Among 14 films that contain calcium, which one has an ionisation energy of 4.74 eV to within 0.20 eV? We calculate the ionisation energy with HSE06@PBE in GPAW 26.7.0, taking one candidate at a time. These calculations start from structures relaxed with PBE, not with the method used for the properties themselves. We begin from the band gap of the candidates, taken from earlier calculations and given in the table that follows.

| candidate | crystal structure | film | band gap (eV) |
|---|---|---|---|
| CaCN2(11-20) | R-3m | 5.6 Å | 3.505 |
| CaPbB4C4(100) | I422 | 10.8 Å | 1.038 |
| CaHCl(11-20) | P6_3/mmc | 3.8 Å | 4.612 |
| SrCa2F6(110) | Immm | 13.0 Å | 8.519 |
| CaMgC4(010) | Cm | 5.5 Å | 3.675 |
| KCaCO3F(11-20) | P-6m2 | 7.7 Å | 5.491 |
| BaCaCl4(110) | – | 10 Å, Ca at the surface | 5.650 |
| BaCaF4(11-20) | R-3m | 6.3 Å | 7.228 |
| CaF2(111) | – | 13 Å, F at the surface | 8.674 |
| CaMg2Sb2(0001) | P-3m1 | 15.2 Å | 1.894 |
| Ca3Se2S(11-20) | P-6m2 | 4.1 Å | 3.509 |
| Ca3BN3(110) | P4/mmm | 10.1 Å | 1.775 |
| CaH2(100) | Pnma | 5.9 Å | 4.419 |
| SrCaBr4(11-20) | R-3m | 5.2 Å | 4.997 |

The search is guided by a trend seen in earlier results for films that contain calcium, namely that those with a larger band gap mostly also have a higher ionisation energy. We begin with CaHCl(11-20), whose ionisation energy comes out at 6.39 eV. Too high. Following the rule of thumb, we move to a smaller band gap and calculate CaMg2Sb2(0001) (1.894 eV), which gives 4.26 eV. To raise the value, the next candidate is CaCN2(11-20), with a larger band gap, namely 3.505 eV. Its result is 4.92 eV. The result agrees with the target within the tolerance, so the search ends with this crystal.